Which of 10 crystals of space group P4/mmm comes to a Young's modulus of 64.48 GPa, within 5.00 GPa, was determined through successive SevenNet-0 calculations in SevenNet, one candidate per run. The candidates and their mean nearest-neighbour distance, as known from earlier calculations, are set out below.

```
candidate  mean nearest-neighbour distance (Å)
SrCa6Pb                                  3.641
HfTiPb2O6                                2.167
Ba2ZrTaO6                                2.249
YHF2                                     2.180
Ba2InAgO4                                2.273
Co6NiPt                                  2.489
PdPt                                     2.774
Mn6AlGaC2                                2.061
GePb3S4                                  2.868
BaNaTi2O6                                2.147
```

For crystals of space group P4/mmm, earlier calculations indicate that the Young's modulus is mostly lower where the mean nearest-neighbour distance is larger. The search made use of this.

The first candidate is BaNaTi2O6, whose Young's modulus comes out as 191.29 GPa. Since the value exceeds the target, the next candidate is GePb3S4, whose mean nearest-neighbour distance is larger at 2.868 Å. Its result is 66.64 GPa. Its result meets the target of 64.48 GPa within the tolerance, which identifies it as the crystal sought.